**Searching over the strain along [001] under uniaxial stress for a target transverse strain in Sn (Ia-3)**

We wish to determine the strain along [001] under uniaxial stress that brings the transverse strain of Sn (Ia-3) to −0.34 %, to within 0.06 %. The calculations are made in VASP with PBEsol. The available settings are limited to -2, -1, +1 and +2 %, and the answer must be sought among these.

At −2 %, the calculated value is 0.64 %. Our result is too high, and we use what is known to decide the next step. As a crystal that is stretched in one direction usually shrinks across it, the appropriate setting is −1 %. With it we obtain 0.31 %.

The last two runs define a straight line, which crosses the target at approximately +1.0 %. At the nearest available setting, +1 %, we obtain −0.31 %. The value agrees with the target of −0.34 % within the tolerance, which concludes the search after three runs.

All of the calculations described above are gathered below, listed in the order in which they were made.

| strain (%) | transverse strain (%) |
|---|---|
| −2 | 0.64 |
| −1 | 0.31 |
| 1 | −0.31 |